For ZrP (rock salt), the pressure was sought at which the volume per atom equals 18.94 Å³ to within 0.05 Å³, using VASP with LAK. Of all conceivable settings, runs are possible only at 0, 2.5, 5 and 7.5 GPa.

The search was started at 7.5 GPa, where a value of 18.04 Å³ was obtained.

As the result is too low and pressure lowers the volume per atom, the search was moved accordingly. With 2.5 GPa, 18.62 Å³ was obtained.

From a straight line through the last two points, the target is expected at approximately -0.3 GPa, so the nearest available setting, 0 GPa, was used next, giving 18.96 Å³.

The target of 18.94 Å³ is thereby met within the tolerance, and the search was stopped.

The following table collects every run described in this section, ordered as they were made.

| pressure (GPa) | volume per atom (Å³) |
|---|---|
| 7.5 | 18.04 |
| 2.5 | 18.62 |
| 0 | 18.96 |